Which of 8 films that contain manganese has a maximum atomic spin moment of 4.437 μB, within 0.070 μB? Runs with vdW-DF-C09 in SIESTA test one candidate at a time. The structures used here come from a relaxation with PBEsol. That step came first.

The density of states near the Fermi level of every candidate is known from earlier calculations:

| candidate | crystal structure | film | DOS within 0.2 eV of the Fermi level (states/eV per atom) |
|---|---|---|---|
| Mn3Ni3Sn2(0001) | – | 8 Å, Ni at the surface | 0.88 |
| MnB(001) | Pnma | 8.1 Å | 0.69 |
| BaMn2P2(101) | I4/mmm | 3.6 Å | 0.90 |
| Mn3Sn(0001) | P6_3/mmc | 6.4 Å | 1.41 |
| Mn3Fe3Sn2(0001) | – | 8 Å, Fe at the surface | 0.99 |
| MnGaNi2(100) | I4/mmm | 3.7 Å | 0.59 |
| MnO(001) | rock salt | 8.7 Å | 0.38 |
| Mn2NiPd(110) | P4/mmm | 4.1 Å | 0.58 |

Earlier results for films that contain manganese show a trend. Those with a higher density of states near the Fermi level mostly have a smaller maximum atomic spin moment. This guides the choice of candidates. Run 1 is for MnB(001). It gives 2.232 μB. Too low. So the next candidate has a lower density of states near the Fermi level. This is MnO(001), at 0.38 states/eV per atom. Result: 4.427 μB. With 4.427 μB, MnO(001) meets the target. The search ends after two runs.